Among 11 films with (100) faces, we seek one with an ionisation energy of 6.5 eV (within 0.1 eV). Candidates are calculated singly, with PBEsol in VASP, until one meets this. For each candidate, the band gap is already known from previous calculations. These values are collected below.

| candidate | crystal structure | film | band gap (eV) |
|---|---|---|---|
| Na2CdSnTe4(100) | I-42m | 4.1 Å | 1.3 |
| NaBF4(100) | Cmcm | 3.4 Å | 7.6 |
| YAlO3(100) | Pnma | 8.0 Å | 3.5 |
| Al5Sb3As2(100) | I-4m2 | 4.2 Å | 1.2 |
| Ga5P4N(100) | Imm2 | 3.7 Å | 2.0 |
| Cd4HgTe5(100) | I-4 | 20.5 Å | 0.6 |
| Cd3Te2Se(100) | I-4m2 | 6.8 Å | 1.3 |
| CsHF2(100) | – | 9 Å, F at the surface | 6.4 |
| BaSrO4(100) | Pmn2_1 | 7.6 Å | 2.4 |
| HfO2(100) | I4_1/amd | 6.0 Å | 3.9 |
| MgHg4Te5(100) | I-4m2 | 4.6 Å | 1.3 |

Since earlier results for films with (100) faces show the ionisation energy mostly to be higher when the band gap is larger, the candidates are chosen with this in mind.

Starting with Cd4HgTe5(100), we obtain an ionisation energy of 5.1 eV. That is too low, so the next candidate is a crystal with a larger band gap: BaSrO4(100), whose band gap is 2.4 eV. It gives 3.4 eV. Contrary to the rule of thumb, BaSrO4(100) takes us further from the target. Clearly band gap is not the only factor, and we continue. Since the value falls short of the target, the next candidate should have a larger band gap. This is NaBF4(100), at 7.6 eV, which yields 9.2 eV. As the result lies above the target, the next choice is YAlO3(100), with a smaller band gap of 3.5 eV. It gives 6.3 eV. Assuming a straight line through the last two results gives an estimated band gap of 3.8 eV. Of the candidates still open, HfO2(100), with 3.9 eV, is closest. It gives 6.5 eV. This crystal meets the requirement, and the search is complete.